# Control of the in-plane stress of ZrHfO4 (P-4m2) by way of the biaxial strain in the (001) plane

The task is to determine the biaxial strain in the (001) plane that brings the in-plane stress of ZrHfO4 (P-4m2) to -5.6 GPa ± 1.0 GPa, by calculations with WC in SIESTA. Only the settings -2, -1, +1 and +2 % can be computed.

Run one is made at -2 % and gives -12.5 GPa.

The current result is too low, and more stretching needs more tensile stress. This points to +1 % as the next setting. The run there gives 5.8 GPa.

By a linear estimate from the two most recent runs, the target lies at about -0.9 %. At -1 %, the nearest available setting, the result is -6.1 GPa.

With the target at -5.6 GPa, the result falls within the tolerance. The search therefore stops.